# Finding the pressure that gives H5SeC9ClO (P-1) a desired density

At which pressure does the density of H5SeC9ClO (P-1) come to 2.30 g/cm³, within 0.02 g/cm³? We settle this by calculations with rVV10 in the unnamed plane-wave code. Calculations are available only at the following settings: 0, 1, 2 and 4 GPa.

The search opens with a run at 0 GPa, which gives 2.11 g/cm³.

The value so far is too low. Since pressure raises the density, the next setting to try is 2 GPa, which gives 2.31 g/cm³.

With that, the target is met within the tolerance, and the search ends.